PBEsol calculations in VASP 6.6.1 are used to find the biaxial strain in the (0001) plane at which the volume per atom of AlN (wurtzite) equals 10.36 Å³ to within 0.02 Å³. Runs are available at -0.75, 0, +0.75 and +1.5 % and at no other settings.

A first calculation at 0 % returns 10.46 Å³.

The value obtained so far is too high. Since stretching a crystal usually gives it more volume, the next run uses -0.75 %, which gives 10.35 Å³.

That is within the tolerance, and the search stops here, after two runs in total.

An interpolation between the runs suggests that the value would be exactly 10.36 Å³ at about -0.682 %.